Calculations with PBEsol (VASP) are used to find the strain along [0001] under uniaxial stress that brings the volume per atom of GaN (wurtzite) to 11.255 Å³, within 0.005 Å³. Calculations are available only at the following settings: -1.5, -1, -0.5 and 0 %.

The first run, at 0 %, gives 11.359 Å³. The result so far is too high. Given that stretching a crystal usually gives it more volume, -0.5 % is chosen next and yields 11.325 Å³. A linear fit to the two most recent results places the target near -1.53 %. At -1.5 %, the nearest setting available, the result is 11.257 Å³. This meets the target of 11.255 Å³ within tolerance, and the search stops.